To find the biaxial strain in the (001) plane that brings the mean nearest-neighbour distance of CsYHgSe3 (Cmcm) to 2.869 Å (within 0.002 Å), I ran a series of PET-OMat-S calculations in UPET. The only settings I can do runs at are -1, 0, +1 and +2 %.

First I tried 0 %. That gives 2.881 Å.
The result so far is too high, and stretching a crystal usually moves its atoms apart. That points to -1 %, and the run there gave 2.869 Å.
That meets the target within the tolerance, after two runs.